For GaN (wurtzite), we search for the shear strain between [11-20] and [0001] that brings the band gap to 2.070 eV, accepting any result within 0.006 eV. All runs use LDA in SIESTA 5.4.2. Runs are available at 0, +1.5, +3 and +4.5 % and at no other settings.

Starting at +3 %, we get a result of 2.125 eV. Since the result is above the target and one run gives no direction, we add a run at +1.5 %, which yields 2.171 eV. The linear estimate from the last two runs is about +4.8 %. The nearest setting we can use is +4.5 %, and it gives 2.073 eV. The result is close enough to the target of 2.070 eV, and no further runs are needed.